At which thickness of a film with (110) faces does the electron affinity of CdSe (zinc blende) reach 3.75 eV, within 0.03 eV? Calculations with MS2 in VASP 6.6.1 answer this. The structures used here come from an earlier relaxation with r2SCAN. The data set covers 4.4, 6.6, 8.8 and 11 Å and no other settings.

Run 1 is at 11 Å. The result is 4.30 eV. At the end setting of the first run, the value was too high. So the search can only move one way. 8.8 Å comes next, with a result of 4.22 eV. This is closer, but not close enough. We go further, to 6.6 Å. The result is 4.02 eV. Moving further in the same direction, we run at 4.4 Å. This gives 3.73 eV. The result is within the tolerance, so no further run is needed.